Using PBE in Quantum ESPRESSO, I look for the biaxial strain in the (001) plane at which NbP (I4_1md) reaches a density of 6.62 g/cm³, within 0.01 g/cm³. Available settings: -3, -2, -1 and 0 %. Calculations at other settings are not possible.

The first run, at 0 %, gives 6.42 g/cm³. The value so far is too low. Since stretching a crystal usually lowers its density, I moved to -2 %, which gives 6.55 g/cm³. Drawing a straight line through the last two results puts the target near -3.1 %. At -3 %, the nearest setting, I obtain 6.62 g/cm³. That is within the tolerance, so the search ends here.